To find the biaxial strain in the (100) plane at which Sb4Te3S3 (C2/m) attains a density of 5.625 g/cm³, within 0.008 g/cm³, we performed a series of MACE-MPA-0+D3(BJ) calculations with MACE. Since runs are possible only at -1.5, -0.75, 0, +0.75 and +1.5 %, the answer is restricted to these values.

Starting at +0.75 %, we obtain 5.563 g/cm³. It is known that stretching a crystal usually lowers its density. As the current result was too low, this pointed to 0 % as the next setting, and the run there gave 5.601 g/cm³.

The straight line defined by the last two results crosses the target at approximately −0.47 %, so the next run was made at −0.75 %, the nearest available setting. It yields 5.643 g/cm³. The search ended without a suitable setting. The results for the neighbouring settings −0.75 % and 0 % bracket the target of 5.625 g/cm³, but neither lies within the tolerance. The closer of the two is −0.75 %, at 5.643 g/cm³, and linear interpolation between them places the target at about −0.43 %.